Which of 12 crystals that contain gallium has an effective electron mass of 0.12 mₑ, within 0.01 mₑ? We calculate the effective electron mass for one candidate at a time with PBEsol in VASP.

Previous calculations provide the minimum direct gap of each candidate. The table lists them.

```
candidate             minimum direct gap (eV)
AlGa2BN4 (Cm)                             2.8
AlGa2SbAs2 (Imm2)                         0.4
MgAlGaSe4 (I-4)                           2.2
GaP (R-3m)                                1.1
Sc2GaN3 (Immm)                            1.6
Ga3InN4 (Cm)                              1.0
AlGaAsN (I2_12_12_1)                      1.3
Al5GaSb4P2 (Cm)                           0.4
AlGa4N5 (R-3m)                            1.6
Al3Ga2As4P (I-4m2)                        1.1
Al3GaSb3P (Cm)                            0.4
GaIn6P7 (R3)                              0.7
```

The search is guided by earlier results for crystals that contain gallium: where the minimum direct gap is larger, the effective electron mass is mostly larger too.

1. The search begins with Al3Ga2As4P, which gives 0.14 mₑ.
2. This is too high, so the next candidate has a smaller minimum direct gap: Ga3InN4, with 1.0 eV. It gives 0.12 mₑ.

This is the crystal the search was looking for.